Target: a density of 5.176 g/cm³ for LuYSi2O7 (C2), within 0.010 g/cm³, reached by adjusting the pressure. Each run is a PET-OMat-S calculation in UPET. Only the settings 0, 1.5, 3, 4.5 and 6 GPa can be used for runs.

First, 0 GPa is tried, giving 5.020 g/cm³.

The value so far is too low. Since pressure raises the density, 3 GPa was run next. It gave 5.126 g/cm³.

A straight line through the two latest results meets the target at about 4.4 GPa. The setting 4.5 GPa is taken as nearest and gives 5.178 g/cm³.

This is within the tolerance of the target, and the search ends.